Question: which of 11 crystals that contain tin reaches a mean nearest-neighbour distance of 2.000 Å, to within 0.050 Å? Candidates are run one after another with PBEsol+SOC in the unnamed plane-wave code.

Here is the mean atomic mass of every candidate, known beforehand:

```json
[
  {"candidate": "GeSn", "structure": "I-4m2", "mean atomic mass (u)": 95.67},
  {"candidate": "YSn3", "structure": "Cu3Au type", "mean atomic mass (u)": 111.26},
  {"candidate": "SnTe", "structure": "rock salt", "mean atomic mass (u)": 123.16},
  {"candidate": "AuSn", "structure": "NiAs type", "mean atomic mass (u)": 157.84},
  {"candidate": "KLaSn2O6", "structure": "P4/mmm", "mean atomic mass (u)": 51.14},
  {"candidate": "GeSnSe2", "structure": "R-3m", "mean atomic mass (u)": 87.32},
  {"candidate": "SnO2", "structure": "P4_2/nmc", "mean atomic mass (u)": 50.24},
  {"candidate": "SrSn3", "structure": "Cu3Au type", "mean atomic mass (u)": 110.94},
  {"candidate": "CaSn3", "structure": "Cu3Au type", "mean atomic mass (u)": 99.05},
  {"candidate": "BaSn3", "structure": "Cu3Au type", "mean atomic mass (u)": 123.37},
  {"candidate": "MgSnSe3", "structure": "R-3", "mean atomic mass (u)": 75.99}
]
```

The choice is guided by earlier results for crystals that contain tin, where the mean nearest-neighbour distance is mostly larger when the mean atomic mass is higher.

Starting with BaSn3, we get 3.451 Å.

Too high. We move to a lower mean atomic mass and try SnO2 (50.24 u), which gives 2.032 Å.

That fits, so the search stops with this crystal.